Which of 8 crystals of space group Cm that contain fluorine has a band gap of 3.827 eV, within 0.200 eV? We calculate the band gap for one candidate at a time with PBE+D3(BJ) in GPAW.

For guidance, the table below gives the known mean atomic mass of every candidate.

| candidate | mean atomic mass (u) |
|---|---|
| Br2Cl3F3 | 40.39 |
| Ta2PtP3F3 | 78.54 |
| As3PH16F4 | 14.49 |
| Ta2CuP3F3 | 63.93 |
| Ta2PdP3F3 | 68.69 |
| AsPN2F4 | 26.24 |
| AsPH8F2 | 12.66 |
| AsP3H16F4 | 10.83 |

Earlier work on crystals of space group Cm that contain fluorine suggests a helpful rule for them: where the mean atomic mass is higher, the band gap is mostly smaller. This guides the choice.

The search opens with AsP3H16F4, and its band gap is 5.096 eV.

The last result is too high, which points to a crystal with a higher mean atomic mass. For As3PH16F4, with 14.49 u, we get 4.943 eV.

Since the result is above the target, the next candidate should have a higher mean atomic mass. We pick AsPN2F4 (26.24 u), which gives 3.730 eV.

This crystal fits the target of 3.827 eV, which ends the search.